**Identifying point defects in crystals that contain oxygen with a target substitution energy**

Using VASP at the PBEsol level, we calculate the substitution energy of 12 point defects in crystals that contain oxygen one at a time until a value of 7.757 eV, within 0.300 eV, is found.

Earlier calculations provide the change in volume per atom for every candidate, as summarised in the following table.

```
candidate  crystal structure                                                              defect  change in volume (%)
ZrSiO4              I4_1/amd                                          Se-doped, cell of 48 atoms                  3.08
La2YAlO6                 R-3                                          Lu-doped, cell of 40 atoms                 -0.54
AlPO4                 C222_1                                          Zn-doped, cell of 24 atoms                  0.78
Mg7ZnO8                 P2/m                                          As-doped, cell of 32 atoms                  7.96
ZnBe3SeO3                 Pm                                          In-doped, cell of 32 atoms                  3.49
Ba2ZrHfO6             P4/mmm                                          As-doped, cell of 30 atoms                  4.85
Mg3Zn5O8                  Pm                                          La-doped, cell of 32 atoms                  4.61
In2O3                   R-3c                                          Lu-doped, cell of 30 atoms                  0.58
SrHfO3                I4/mcm                                           P-doped, cell of 30 atoms                  4.19
BaTiO3                   R3m  Zr-doped, +1% biaxial strain in the (0001) plane, cell of 35 atoms                  0.74
Ta2O5                   Pbam                                          Ti-doped, cell of 28 atoms                  3.96
CoH4Cl2O2               C2/m                                          Fe-doped, cell of 36 atoms                  0.18
```

Earlier results for point defects in crystals that contain oxygen indicate that those with a larger change in volume per atom mostly also have a higher substitution energy, and this trend guides the choice of candidates.

For the first candidate, Lu-doped In2O3, the calculated substitution energy is -4.685 eV.

The result is below the target, so As-doped Mg7ZnO8, with a larger change in volume per atom of 7.96 %, is calculated next and gives 10.242 eV.

Since the result lies above the target, the next candidate should have a smaller change in volume per atom. The choice is As-doped Ba2ZrHfO6 (4.85 %), giving 7.755 eV.

This crystal therefore meets the criterion of 7.757 eV, and the search concludes after three runs.